Here the question is at which biaxial strain in the (010) plane the mean nearest-neighbour distance of AlIn2As3 (Cc) comes to 2.498 Å (within 0.002 Å). Calculations with PET-OMAD-S in UPET provide the answer. Runs are available at -2, -1, 0, +1 and +2 % and at no other settings.

At -2 %, the starting point, the result is 2.493 Å. The value so far is too low. Since stretching a crystal usually moves its atoms apart, the next run moved to 0 %, which gave 2.517 Å. The results at -2 % and 0 % lie on either side of the target, so -1 %, which lies between them, is the next setting to try. It gives 2.505 Å. None of the settings gives a result within the tolerance. The target, 2.498 Å, falls between the results for -2 % and -1 %, which sit next to each other in the list. Of these, -2 % comes closer, with 2.493 Å, while a straight-line estimate between the two gives about -1.6 %.